Calculations with PBEsol in VASP are used, one candidate at a time, to find which of 12 crystals of space group P2 that contain selenium has a formation energy of -0.303 eV/atom to within 0.020 eV/atom.

Already known for all candidates, the mean atomic mass is collected in the table below.

```
candidate      mean atomic mass (u)
ZnHgTeSe                     118.14
HfSiGeSnSe8                   85.81
MgZn2CdSe2S2                  61.19
Cd2TeSe                      107.85
ZnCd5SeS5                     72.23
NiPdTe2Se2                    96.38
Zn2SeS                        60.45
Hg2TeSe                      151.94
Si2GeSnSe8                    73.27
La4Cu2AgAuSe8                101.21
ZnHg5SeS5                    108.97
PdPtTe2Se2                   119.11
```

Among crystals of space group P2 that contain selenium, a higher mean atomic mass has mostly gone with a higher formation energy in earlier results, and the choice of candidates follows this.

The first candidate is HfSiGeSnSe8, with a formation energy of -0.395 eV/atom. To bring the value up, the next candidate is NiPdTe2Se2, whose mean atomic mass is higher at 96.38 u. The result is -0.307 eV/atom. Since the result is close enough to the target of -0.303 eV/atom, this is the crystal sought, found after two runs.